Looking through crystals that contain carbon for a given density

The question is which of 9 crystals that contain carbon has a density of 8.09 g/cm³, within 0.10 g/cm³. We calculate the density with rev-vdW-DF2 in Quantum ESPRESSO, one candidate at a time.

What we already know for every candidate is the mean atomic mass, listed here.

```
candidate    structure  mean atomic mass (u)
GaCBr            P-3m1                  53.9
ZrBeTeC            R3m                  60.0
Ga4C             P-43m                  58.2
Si3Sn2Pb2C3       P3m1                  77.2
NbC          rock salt                  52.5
NaC12           P6/mmm                  12.9
GePb2C            P3m1                 124.8
SiPbC2           P-6m2                  64.8
TaGeSnC           P3m1                  96.1
```

For crystals that contain carbon, the mean atomic mass and the density have mostly risen together in earlier results: a higher mean atomic mass, a higher density. That tells us where to look next.

First we calculate Si3Sn2Pb2C3. The result is 6.83 g/cm³.

The value is below the target, so we move to TaGeSnC, with its higher mean atomic mass of 96.1 u. It gives 8.13 g/cm³.

That is within the tolerance, so this crystal is the one we were looking for, found after two runs.